### Tuning the lattice parameter b of In2S3 (Cc) by share of S replaced by Se

The aim is to find the share of S replaced by Se at which the lattice parameter b of In2S3 (Cc) reaches 6.975 Å, within 0.010 Å. This is determined from PBEsol calculations in the unnamed code. No runs can be made at settings other than 0, 33.3, 66.7, 83.3 and 100 %.

At 66.7 %, the first calculation gives 7.086 Å. A second run at 83.3 % is needed to establish the direction, since the first value is too high. It gives 7.135 Å. The linear estimate from the last two runs is about 29 %. The closest setting that can be run is 33.3 %, and it gives 6.974 Å. This is within the tolerance, and the search ends here.